# A target formation energy among crystals that contain mercury

Which of 11 crystals that contain mercury has a formation energy of −0.431 eV/atom, within 0.020 eV/atom? We answer this one candidate at a time. Each calculation uses SevenNet-l3i5 in SevenNet. The mean atomic mass is known for all candidates. The table gives it.

```json
[
  {"candidate": "ZnCdHgS3", "structure": "Imm2", "mean atomic mass (u)": 79.1},
  {"candidate": "Zn2CdHg3O6", "structure": "P3m1", "mean atomic mass (u)": 78.4},
  {"candidate": "HgSnPb4S6", "structure": "P-3m1", "mean atomic mass (u)": 111.7},
  {"candidate": "MgZnHg2Te4", "structure": "I-4", "mean atomic mass (u)": 125.2},
  {"candidate": "Zn3HgTeS3", "structure": "Cm", "mean atomic mass (u)": 77.6},
  {"candidate": "Mg2Hg3Se5", "structure": "Imm2", "mean atomic mass (u)": 104.5},
  {"candidate": "Hg2SeS", "structure": "P6_3mc", "mean atomic mass (u)": 128.1},
  {"candidate": "MgHgS2", "structure": "R3m", "mean atomic mass (u)": 72.3},
  {"candidate": "HgPt6Sn", "structure": "R-3m", "mean atomic mass (u)": 186.2},
  {"candidate": "ZnCdHg4Te3Se3", "structure": "Cm", "mean atomic mass (u)": 133.3},
  {"candidate": "Cd3HgTeS3", "structure": "Cm", "mean atomic mass (u)": 95.2}
]
```

We limit the rule to crystals that contain mercury. For these, earlier results show that a higher mean atomic mass mostly means a higher formation energy. The next candidate is chosen accordingly. The search begins with Zn3HgTeS3. It gives −0.497 eV/atom. The value falls short of the target. We pick a higher mean atomic mass. Cd3HgTeS3 has 95.2 u and yields −0.454 eV/atom. A straight line through the last two results puts the target at a mean atomic mass of about 104.6 u. Among those left, Mg2Hg3Se5 comes nearest, at 104.5 u. It gives −0.598 eV/atom. Mg2Hg3Se5 breaks the rule of thumb. Its result moved away from the target. The mean atomic mass does not settle the matter alone. We keep searching. With the value too low, ZnCdHg4Te3Se3 is chosen next for its higher mean atomic mass of 133.3 u. The calculation returns −0.294 eV/atom. The last two results define a straight line. It reaches the target at a mean atomic mass of roughly 120.3 u. The nearest candidate left is MgZnHg2Te4, at 125.2 u, which gives −0.418 eV/atom. That is the crystal we wanted. The search took five runs.